Finding the pressure that gives YInN2 (P-3m1) a chosen lattice parameter c

We want to find the pressure at which YInN2 (P-3m1) has a lattice parameter c of 16.2211 Å, give or take 0.0100 Å. To do so, we run calculations with PET-OMat-S in UPET. The calculations can only be carried out at a fixed set of settings, namely 0, 2, 4, 6 and 8 GPa.

A first calculation at 2 GPa yields 16.4181 Å. It is known that pressure usually shortens the lattice parameters. Because the result obtained so far is too high, the next run uses 6 GPa, and it yields 16.2808 Å.

If the result changed in a straight line, the target would lie at about 7.7 GPa. The run at 8 GPa, the nearest available setting, gives 16.2172 Å. The value now falls within the accepted range around the target, so the search is complete after three runs.